Search over 9 crystals that contain silicon for a Young's modulus of 122.3 GPa, within 7.0 GPa. Method: PET-MAD-S 1.6. Program: UPET 0.3.1. One candidate per run. Volume per atom for each candidate, from earlier calculations:

| candidate | volume per atom (Å³) |
|---|---|
| Zr3VRu3Si2 (P-62m) | 16.229 |
| Ta3Si5Ge (C2) | 14.518 |
| Si7Pb3 (R3m) | 25.985 |
| Hf3Si3N8 (R3) | 11.582 |
| ZrTa3Si2 (Pmc2_1) | 16.727 |
| Si2GeC (P-4m2) | 14.948 |
| Si6Ge2Sn3C (P3) | 21.577 |
| MgHfSi (P6_3/mmc) | 17.534 |
| Si4Ge5Sn3 (P3m1) | 24.835 |

For crystals that contain silicon, earlier results indicate that the Young's modulus is mostly lower where the volume per atom is larger. The search uses this to decide which candidate to try.

Starting with Ta3Si5Ge gives a Young's modulus of 315.1 GPa. Above the target. A larger volume per atom is needed, so Si7Pb3 comes next, with 25.985 Å³. Its result is 81.5 GPa. By a straight line through the two latest results, the target lies near a volume per atom of 23.982 Å³. Si4Ge5Sn3 is closest among the rest, at 24.835 Å³, and gives 89.5 GPa. The last two results, joined by a straight line, point to a volume per atom of about 20.120 Å³. Si6Ge2Sn3C, at 21.577 Å³, is the closest left. It gives 122.1 GPa. This is the crystal searched for. The search ends.